This work finds, by PBEsol calculations with the unnamed plane-wave code, the share of Te replaced by Se for which the volume per atom of FeTe2 (Pnnm) equals 15.966 Å³ to within 0.200 Å³. Within this study, simulations are restricted to 0, 25, 50, 75 and 100 %.

We start at 0 % and obtain 20.368 Å³. An initial calculation at the limit of the range gave a value above the target. Only settings in one direction are therefore left, and 50 % follows with 18.098 Å³. Linear estimation from the last two points suggests about 97 %, so 100 % is run next, yielding 15.877 Å³. This value is within the tolerance, and the search stops here after three runs.

All runs described above are listed below in the order in which they were performed.

```
share replaced (%)  volume per atom (Å³)
0                                 20.368
50                                18.098
100                               15.877
```